## Matching a specified formation energy among crystals of space group Imm2

Target: formation energy of -1.389 eV/atom, tolerance 0.050 eV/atom. Candidates: 9 crystals of space group Imm2. Method: PBEsol. Program: the unnamed code. Calculations are made one candidate at a time. Earlier calculations give the following values of volume per atom for the candidates.

```
candidate	volume per atom (Å³)
TiNb3N4	10.367
MgBe4Se4S	17.906
CoNiMoSi6	13.655
In2AuSb3	32.483
Hf2Ti2CrN5	10.091
Cu2SnS3	19.528
LaTbFe2Co2	15.087
ZnCdHgS3	22.936
Nb2CO	11.049
```

Earlier results for crystals of space group Imm2 show that those with a larger volume per atom mostly have a higher formation energy. This guides the choice of candidates.

For Cu2SnS3, the first crystal calculated, the formation energy comes out as -0.374 eV/atom. Since the value exceeds the target, the search moves to a smaller volume per atom. Hf2Ti2CrN5, at 10.091 Å³, gives -1.593 eV/atom. Linear estimate: target at volume per atom ≈ 11.670 Å³. Nearest remaining candidate: Nb2CO, volume per atom 11.049 Å³. Result: -1.190 eV/atom. Above target. Selecting a smaller volume per atom: TiNb3N4, volume per atom 10.367 Å³, result -1.396 eV/atom. The result agrees with the target of -1.389 eV/atom within the tolerance. This crystal is therefore the one sought, found after four runs.